The objective is a mean nearest-neighbour distance of 1.7642 Å for Si3Ge3N8 (P-6), to within 0.0020 Å, by adjusting the biaxial strain in the (0001) plane. Each run is a PBEsol calculation in VASP. Calculations are available only at the following settings: -2, -1, 0, +1 and +2 %.

The starting point is -2 %. The result there is 1.7545 Å. With the result too low, the next setting is chosen on the side indicated by physics: stretching a crystal usually moves its atoms apart. The run at -1 % returns 1.7628 Å. This meets the tolerance, and the search is complete after two runs.